This memo describes a search for the strain along [0001] under uniaxial stress at which MgAlInO4 (R3m) has a band gap of 2.48 eV, within 0.01 eV. Each run is a calculation with PBEsol in VASP 6.6.1. The available settings are limited to -2.4, -1.2, 0, +1.2 and +2.4 %, and no runs are possible between or beyond them.

We start at 0 %, which gives 2.57 eV.

The value is above the target. With only one run it is not yet clear which direction lowers it, so the next run is at +2.4 %, which gives 2.48 eV. With this result inside the tolerance, the search for 2.48 eV is complete after two runs.